We look for the biaxial strain in the (001) plane that brings the band gap of ZrHfO4 (I4_1/a) to 6.0 eV, allowing a deviation of 0.1 eV. Each run uses HSE06@PBE in GPAW. Before these calculations, the structures had been relaxed with PBEsol. Keep in mind that the crystal can be computed at 0, +1.5, +3 and +4.5 % only.

At 0 %, the first calculation gives 6.3 eV. Next comes +3 %, which gives 5.7 eV. It is chosen because the first run, made at the extreme setting, gave a value that was too high, so only settings on the opposite side are left to try.

A straight line through the last two runs reaches the target at about +1.5 %. The nearest available setting is +1.5 %, which gives 6.0 eV. At +1.5 %, the value is 6.0 eV, which meets the target of 6.0 eV. The search took three runs.

The runs described so far are summarised in the following table, in the order they were made.

| strain (%) | band gap (eV) |
|---|---|
| 0 | 6.3 |
| 3 | 5.7 |
| 1.5 | 6.0 |